Number of layers as a route to a target minimum direct gap in Ge2CO2 (I-4m2)

Task: find the number of layers that gives Ge2CO2 (I-4m2) a minimum direct gap of 1.71 eV, within 0.01 eV. The answer comes from PBE+D3(BJ) calculations done in VASP 6.6.1. Only 1, 2, 3 and 5 layers are possible as settings for the runs.

Starting at 5 layers, the calculation gives 1.48 eV. The first result, from a setting at the edge of the range, falls short of the target. What is left lies on one side of that setting. The run with 3 layers follows, and its result is 1.53 eV. The direction was right, but the step was too short. Going further to 2 layers gives 1.58 eV. The last step went the right way but not far enough. The next run, further on at 1 layer, gives 1.71 eV. This is within the tolerance. The search is complete.